**Determination of the thickness of a hydrogen-capped film with (10-10) faces that yields a prescribed electron affinity in SiGe3 (P6_3mc)**

Calculations with PBEsol in VASP 6.6.1 are used to find the thickness of a hydrogen-capped film with (10-10) faces for which SiGe3 (P6_3mc) attains an electron affinity of 3.74 eV, to within 0.02 eV. The settings considered here are restricted to 3.4, 6.9, 10.3 and 13.7 Å.

The search is begun at 6.9 Å, where 3.57 eV is found.
Since the value is too low and the direction of change is not yet known, a second calculation is carried out at 13.7 Å, yielding 3.74 eV.
The result is therefore sufficiently close to the target of 3.74 eV, and no further runs were needed.